**Bulk modulus of BPO4 (I-4) as a function of biaxial strain in the (100) plane: locating a target value**

This section determines, by PBEsol calculations in Quantum ESPRESSO 7.5, the biaxial strain in the (100) plane that brings the bulk modulus of BPO4 (I-4) to 50.14 GPa with a tolerance of 0.50 GPa. Runs may be carried out at 0, +1, +2 and +3 %, and at no other settings.

A first calculation at +3 % returns 47.37 GPa. The first run was made at one end of the range of settings, and its value came out too low. Only settings on one side of it therefore remain, so +1 % was run next, giving 53.42 GPa.

The last two points, joined by a straight line, meet the target at around +2.1 %. Taking the nearest available setting, +2 %, the result is 50.26 GPa. The result is within tolerance, which concludes the search.